Screening crystals of space group R-3m by band gap

Calculations with HSE03 in VASP are run on one candidate at a time to find which of 9 crystals of space group R-3m has a band gap of 3.249 eV, within 0.100 eV. The calculations start from crystal structures that had previously been relaxed with PBEsol.

The known mean atomic masses of the candidates are given in the table that follows.

```
candidate  mean atomic mass (u)
ScInN2                     46.9
NaInO2                     42.5
LiCrO2                     22.7
Pb7Se3S4                  129.7
KNa4AgSb2                  60.3
AlCuO2                     30.6
ScGaN2                     35.7
KNa4CuSb2                  54.8
CsLaS2                     84.0
```

Earlier results for crystals of space group R-3m show that those with a higher mean atomic mass mostly have a smaller band gap, and this guided the choice of candidates. The search begins with KNa4AgSb2, and the calculation gives 0.921 eV. The result is too low. A crystal with a lower mean atomic mass is chosen next, namely LiCrO2, with 22.7 u, and the calculation gives 3.802 eV. The last two results, joined by a straight line, point to a mean atomic mass of about 29.9 u. Since AlCuO2 comes nearest among those left, with 30.6 u, it is calculated next and gives 3.239 eV. With this the search ended, since this crystal meets the target of 3.249 eV, after three runs in total.